**A search of films that contain phosphorus for a given surface energy**

Calculations with SevenNet-l3i5+D3(BJ) in SevenNet 0.13.0 are used to search 15 films that contain phosphorus for one with a surface energy of 1.14 J/m², within 0.02 J/m². Only one candidate is calculated at a time.

Earlier calculations give the mean nearest-neighbour distance of the candidates, which is tabulated below.

| candidate | crystal structure | film | mean nearest-neighbour distance (Å) |
|---|---|---|---|
| Os2P2NCl(010) | Pc | 16.8 Å | 2.0514 |
| Al2In3As3P2(11-20) | R3m | 4.1 Å | 2.4591 |
| In2AsP(11-20) | R3m | 6.4 Å | 2.5799 |
| GaInAsP(100) | Pmn2_1 | 8.3 Å | 2.4199 |
| AlGa3As2P2(010) | Cm | 3.9 Å | 2.3407 |
| GaAlP2(11-20) | R3m | 3.9 Å | 2.3118 |
| Ba2PCl(11-20) | R-3m | 9.2 Å | 3.0840 |
| In3As2P(100) | C2 | 18.9 Å | 2.5914 |
| AlInAsP(010) | Cc | 4.1 Å | 2.4058 |
| LiBeP(100) | P4/nmm | 5.4 Å | 2.2313 |
| ZnP2O6(001) | C2/c | 9.5 Å | 1.5737 |
| GaP(11-20) | wurtzite | 7.6 Å | 2.3306 |
| SrCd2P2(0001) | P-3m1 | 22.0 Å | 2.7087 |
| AlP(110) | zinc blende | 5.8 Å | 2.3373 |
| AlIn2AsP2(010) | Cm | 4.1 Å | 2.4103 |

Earlier results for films that contain phosphorus show that those with a larger mean nearest-neighbour distance mostly have a lower surface energy. This is used to guide the choice of the next candidate. SrCd2P2(0001) is calculated first. The result is 0.70 J/m². As the result is too low, LiBeP(100) is taken next, its mean nearest-neighbour distance of 2.2313 Å being smaller. The calculation gives 1.13 J/m². Since the target of 1.14 J/m² is met within the tolerance, this crystal is taken as the answer.